Finding a target ionisation energy among sheets that contain molybdenum

Among 12 sheets that contain molybdenum, I searched for an ionisation energy of 5.40 eV within 0.04 eV, running LDA in VASP for one candidate at a time. The table lists the mean nearest-neighbour distance for each candidate, from previous calculations.

| candidate | form | mean nearest-neighbour distance (Å) |
|---|---|---|
| W2MoTe6 | single layer | 2.69 |
| W3MoS8 | single layer | 2.39 |
| WMoTe4 | single layer | 2.70 |
| Mo2SeS3 | single layer | 2.40 |
| WMoO4 | single layer | 2.01 |
| WMo3S8 | single layer | 2.38 |
| WMoSeS3 | single layer | 2.40 |
| MoSe2 | 2 layers | 2.51 |
| MoS3 | single layer | 2.18 |
| MoS2 | 3 layers | 2.38 |
| WMo3Se2S6 | single layer | 2.40 |
| Mo2TeSe3 | single layer | 2.53 |

Among sheets that contain molybdenum, a larger mean nearest-neighbour distance has mostly gone with a lower ionisation energy in earlier results, so the search uses that.

WMo3S8 first: 6.10 eV.

The result is too high. W2MoTe6, whose mean nearest-neighbour distance is 2.69 Å and so larger, gives 5.03 eV.

Linear estimate from the last two points: mean nearest-neighbour distance about 2.58 Å. Nearest candidate left: Mo2TeSe3 at 2.53 Å. Result: 5.40 eV.

Mo2TeSe3 is on target at 5.40 eV. That took three runs.